The task is to find, among 13 films with (110) faces, one whose ionisation energy is 5.51 eV, within 0.10 eV. Candidates are calculated one after another with LDA in SIESTA. These calculations start from structures that had already been relaxed with PBEsol.

We start from the band gap of each candidate, known from earlier calculations:

```
candidate	crystal structure	film	band gap (eV)
Mg3HF5(110)	–	10 Å, H at the surface	3.33
InCuSe2(110)	I-42d	6.1 Å	0.67
In2Si2O7(110)	C2/m	10.4 Å	2.09
CsKSiF6(110)	F-43m	9.1 Å	6.82
HfSiO4(110)	I4_1/amd	11.6 Å	4.45
TlCuSe2(110)	I-42d	6.2 Å	0.32
Mg2HgSi3N6(110)	–	10 Å, Hg at the surface	2.25
Na2PS3(110)	C2/m	5.6 Å	2.87
ZrHfO4(110)	I4_1/a	3.6 Å	3.59
AgI(110)	rock salt	8.5 Å	1.06
HfTiO4(110)	I4_1/amd	9.5 Å	3.10
BeTe(110)	zinc blende	9.9 Å	1.59
Pb2SeS(110)	P4/mmm	12.0 Å	0.95
```

We choose candidates with one rule in mind: in earlier results for films with (110) faces, those with a larger band gap mostly had a higher ionisation energy.

For TlCuSe2(110), the first crystal calculated, the ionisation energy is 5.19 eV. That's too low, so next is a crystal with a larger band gap: Pb2SeS(110), at 0.95 eV. It gives 4.66 eV. This step, to Pb2SeS(110), went against the expected trend and away from the target. So the band gap is only part of the picture, and the search continues. Because the result is too low, In2Si2O7(110) is calculated next. Its band gap of 2.09 eV is larger, and it yields 7.54 eV. A straight line through the last two results puts the target at a band gap of about 1.29 eV. Of the remaining candidates, AgI(110) comes closest, with 1.06 eV, and gives 5.18 eV. Following a straight line through the last two points, we look for a band gap near 1.20 eV. That leads to BeTe(110) (1.59 eV), with a result of 5.52 eV. After five runs, BeTe(110) turns out to meet the target, with a value of 5.52 eV.